The question addressed by these PBE calculations in VASP 6.6.1 is at which biaxial strain in the (001) plane the minimum direct gap of SiGe3O8 (P2) equals 2.23 eV, within a tolerance of 0.01 eV. Only the settings -1, -0.5, 0, +0.5 and +1 % were available for the runs.

At 0 %, the first calculation gives a value of 2.16 eV. As the result is too low and the direction of change is not yet known, we try +0.5 % next and obtain 2.10 eV. From the last two runs, a linear estimate puts the target at about -0.58 %. The closest setting available is -0.5 %, and there the result is 2.24 eV. The value is close enough to the target, and the search ends after three runs.